Finding the biaxial strain in the (001) plane at which Na2MgGeO4 (C2/m) reaches a target minimum direct gap

We look for the biaxial strain in the (001) plane that brings the minimum direct gap of Na2MgGeO4 (C2/m) to 2.687 eV (tolerance 0.020 eV), using PBEsol in VASP 6.6.1. Runs are possible only at -3, -1.5, 0, +1.5 and +3 %.

A run at −1.5 % opens the search with 2.910 eV.

The value lies above the target, and a single point gives no direction. We therefore try −3 % and get 3.018 eV.

A straight line through the last two runs reaches the target near +1.6 %. The nearest available setting is +1.5 %, which gives 2.687 eV.

With this result inside the tolerance, the search ends. It takes three runs in all.